Exercise: at which strain along [100] under uniaxial stress does the volume per atom of Si (C2/m) reach 21.462 Å³, within 0.020 Å³? Calculations with PBE in GPAW answer this. Only the settings 0, +1.2, +2.4 and +3.6 % can be used for runs.

We begin at 0 % and obtain 21.315 Å³. The value is too low. We know that stretching a crystal usually gives it more volume, so +1.2 % is the setting to try, and it yields 21.465 Å³. This lies within the tolerance, so the search ends after two runs. An interpolation between the runs gives about +1.18 % for exactly 21.462 Å³.